## Candidates with a given elastic constant C11 from crystals of space group P4/mmm

This section looks for a crystal among 12 crystals of space group P4/mmm whose elastic constant C11 is 184.21 GPa, within 10.00 GPa. Candidates are calculated one after another with PET-OMat-S in UPET. Listed below is the mean nearest-neighbour distance of the candidates, as found in earlier calculations.

| candidate | mean nearest-neighbour distance (Å) |
|---|---|
| Y3InN4 | 2.3932 |
| Al4CoNiIr2 | 2.5524 |
| TaRuC2 | 2.2005 |
| Nb3Al5 | 2.7836 |
| NbWC2 | 2.2153 |
| Nb5WMo4 | 2.8013 |
| Ti3Ru2Mo | 2.6832 |
| Mg2ZnPd | 2.7823 |
| FeNi6Pt | 2.4971 |
| ZnHgSeS | 2.7356 |
| ScAlAs2 | 2.7011 |
| CrFePt2 | 2.6595 |

Earlier results for crystals of space group P4/mmm show that those with a larger mean nearest-neighbour distance mostly have a lower elastic constant C11. This guides the choice of candidates.

First in line is Y3InN4, with an elastic constant C11 of 292.66 GPa.

That is too high, so a crystal with a larger mean nearest-neighbour distance comes next: Al4CoNiIr2, with 2.5524 Å. It gives 211.27 GPa.

Drawing a straight line through the last two points, the target lies near a mean nearest-neighbour distance of 2.6053 Å. The closest candidate left is CrFePt2, at 2.6595 Å, with a result of 270.23 GPa.

Contrary to the rule of thumb, CrFePt2 took the value further from the target. Clearly mean nearest-neighbour distance does not decide everything, and the search continues. Since the value is above the target, a candidate with a larger mean nearest-neighbour distance is chosen: Nb3Al5, at 2.7836 Å. Its result is 181.39 GPa.

This is the crystal that was looked for, so the search ends here.